At what share of Mg replaced by Cd does MgZnO2 (P3m1) have a lattice parameter c of 5.25 Å, within 0.03 Å? PBEsol runs in SIESTA are used to find out. The available settings are 0, 33.3, 66.7 and 100 %, and nothing in between can be run.

Starting at 100 % yields 5.60 Å.

Already at an end of the range, the first run gave a value that is too high. That leaves settings on one side only. Next is 33.3 %, which gives 5.23 Å.

Close enough to 5.25 Å. The search stops after two runs.

Between the runs, exactly 5.25 Å would fall near 36.9 %.